Searching crystals that contain aluminium for a target maximum zone-centre phonon frequency without LO shift

Which of 12 crystals that contain aluminium has a maximum zone-centre phonon frequency without LO shift of 302 cm⁻¹, within 20 cm⁻¹? We calculated the maximum zone-centre phonon frequency without LO shift with PBEsol in the unnamed plane-wave code, one candidate at a time.

Below, the candidates are listed with their known mean atomic mass.

```
candidate           mean atomic mass (u)
Al2In2SbP3 (Amm2)                  62.29
K2NaAlF6 (Fm-3m)                   24.22
ScAl3O6 (R3)                       22.19
Al3Rh2 (P-3m1)                     57.35
Sc3AlCu2 (P4/mmm)                  48.16
LuAl2InO6 (P4/mmm)                 43.97
Ca2TaAlO6 (Fm-3m)                  38.41
AlB5As2P4 (P3m1)                   29.56
AlSb (zinc blende)                 74.37
LaAl (CsCl type)                   82.95
TiAlCu (Imma)                      46.13
Al4GaIn7N12 (P3m1)                 47.89
```

We guided the choice by a trend seen in earlier results for crystals that contain aluminium. Those with a higher mean atomic mass mostly show a lower maximum zone-centre phonon frequency without LO shift. The first candidate is Ca2TaAlO6. Its maximum zone-centre phonon frequency without LO shift is 910 cm⁻¹. The value is too high. The next candidate, LaAl, has a higher mean atomic mass of 82.95 u and gives 198 cm⁻¹. The linear estimate for the mean atomic mass is 76.44 u. Among those left, AlSb is closest, at 74.37 u. Its value is 311 cm⁻¹. This is the crystal that was sought.